BaTiO3 (R3m): which strain along [0001] under uniaxial stress gives a minimum direct gap of 3.216 eV, to within 0.020 eV? Calculations with PBE in VASP 6.6.1 should answer this. Possible settings for the runs: -2, -1, 0, +1 and +2 % only.

At 0 % the result is 3.042 eV. Result below target, direction not yet known. A further run at -1 % gives 2.949 eV. From a linear estimate the target lies at about +1.9 %. The run at +2 %, as near as is available, gives 3.220 eV. Inside the tolerance, so search finished. Total: three runs.

Summary of the runs above, earliest first.

| strain (%) | minimum direct gap (eV) |
|---|---|
| 0 | 3.042 |
| -1 | 2.949 |
| 2 | 3.220 |